We look for the isotropic strain that brings the pressure of Na3Sb (P6_3/mmc) to −0.4 GPa, within 0.1 GPa, using PBEsol calculations in the unnamed code. The accessible settings are limited to +0.75, +1.5, +2.25 and +3 %.

Starting at +1.5 %, the result is −0.8 GPa. So far the value is too low, and compressing the lattice raises the pressure. Hence the next run uses +0.75 %. Result: −0.4 GPa. The result is close enough to −0.4 GPa, and the search is complete after two runs.